We look for the biaxial strain in the (100) plane at which Ir2RuWO8 (Cmmm) has a volume per atom of 11.19 Å³, within 0.02 Å³, using MACE-MPA-0 calculations in MACE 0.3.16. Calculations are available only at the following settings: -3, -2, -1 and 0 %.

We start at 0 % and obtain 11.32 Å³. So far the result is too high. It is known that stretching a crystal usually gives it more volume. The search therefore continues with −2 % and obtains 11.04 Å³. The last two runs, joined by a straight line, point to about −0.9 %. The run at −1 %, the nearest setting, gives 11.18 Å³. With this value inside the tolerance, no further runs are needed.

For reference, the runs are repeated below in the sequence in which they were performed.

| strain (%) | volume per atom (Å³) |
|---|---|
| 0 | 11.32 |
| −2 | 11.04 |
| −1 | 11.18 |